Locating the pressure that sets the volume per atom of Al3B5N8 (Imm2)

We sought the pressure at which the volume per atom of Al3B5N8 (Imm2) reaches 9.95 Å³, within 0.08 Å³, using rev-vdW-DF2 calculations in VASP 6.6.1. The accessible settings are restricted to 0, 1.5, 3 and 4.5 GPa.

At 0 GPa, the first calculation gave 10.16 Å³. So far the result is too high. It is known that pressure lowers the volume per atom. The search therefore moves to 1.5 GPa. There the value is 9.78 Å³. No available setting meets the tolerance. The results for 0 GPa and 1.5 GPa, two adjacent settings, lie on either side of 9.95 Å³. The better of these is 1.5 GPa, giving 9.78 Å³. Interpolating linearly between them, the target would be reached at about 0.8 GPa.